We search 15 crystals of space group Pmc2_1 for one with a bulk modulus of 189 GPa, within 4 GPa. Each candidate is calculated separately with PET-OMAD-S in UPET. Here is the formation energy of each candidate, taken from earlier calculations.

```
candidate  formation energy (eV/atom)
Hf2SiC                        -0.4818
ScVSiGe                       -0.5212
AlTlPN                        -0.2024
TaPt2Si                       -0.6518
Zr2SiC                        -0.5821
HfNbSi2                       -0.7850
ZrPtSi2                       -0.6805
LuNbSi2                       -0.7010
NbPt2Si3                      -0.7289
PdPtSi2                       -0.6816
CuAgAs2S2                     -0.1122
TiPt2Si                       -0.8553
ZnCuS2                        -0.4581
PdRuGe2                       -0.4219
PdIrGe2                       -0.4440
```

In crystals of space group Pmc2_1, a lower bulk modulus mostly goes with a higher formation energy, according to earlier results. This guides the search.

For PdRuGe2, the first candidate, the bulk modulus is 164 GPa. Since the result is too low, the next candidate has a lower formation energy: Zr2SiC, at -0.5821 eV/atom, giving 174 GPa. A line through the last two points suggests a formation energy of roughly -0.8224 eV/atom. Among those left, TiPt2Si is closest at -0.8553 eV/atom and gives 185 GPa. This crystal fits, and the search is done after three runs.